For Ba3Zr2SnO9 (Cmmm), which share of Ba replaced by Sr gives a mean nearest-neighbour distance of 2.2281 Å, to within 0.0030 Å? Calculations with rigid-ion Morse, run in LAMMPS, will tell us. Calculations are possible at 0, 33.3, 66.7 and 100 %, but not at any setting in between.

The first calculation is made at 100 % and gives 2.2208 Å. At the extreme setting the value is too low. With no setting further out to try, the search has to continue on the opposite side, and 66.7 % is the next candidate. Its result is 2.2339 Å. Although 2.2281 Å falls between the results for 66.7 % and 100 %, neither is close enough, and there is no setting between them to try. We therefore report 66.7 %, at 2.2339 Å, as the closest. Interpolating linearly between the two suggests the target would be reached at about 81 %.